The 11 crystals that contain copper considered here are calculated one at a time with PBE in VASP 6.6.1, until one gives a formation energy of −0.24 eV/atom within 0.02 eV/atom.

Values of the mean nearest-neighbour distance from earlier calculations are given for each candidate in the table below.

| candidate | mean nearest-neighbour distance (Å) |
|---|---|
| CuAuPtRu (Pmm2) | 2.68 |
| TiCu (R-3m) | 2.71 |
| NaCu3Ru2S6 (C2/m) | 2.24 |
| NbCu3Te2S2 (Cmm2) | 2.38 |
| CoCuSb4 (Fdd2) | 2.55 |
| CuInS2 (P3m1) | 2.38 |
| Nb2Cu (P4/mmm) | 2.61 |
| InNiCu2 (F-43m) | 2.63 |
| Co2Cu3AgSn2 (Amm2) | 2.63 |
| CuPtSb (half-Heusler) | 2.66 |
| Al4CuRu (P4/nmm) | 2.52 |

The choice is guided by earlier results for crystals that contain copper, in which a larger mean nearest-neighbour distance is mostly accompanied by a higher formation energy.

Nb2Cu is taken first. Its formation energy is 0.63 eV/atom.

The value lies above the target, so NbCu3Te2S2, whose mean nearest-neighbour distance of 2.38 Å is smaller, is calculated next, giving −0.27 eV/atom.

The value lies below the target, so Al4CuRu, whose mean nearest-neighbour distance of 2.52 Å is larger, is calculated next, giving −0.25 eV/atom.

This crystal meets the target within the tolerance and is the one sought, found after three runs.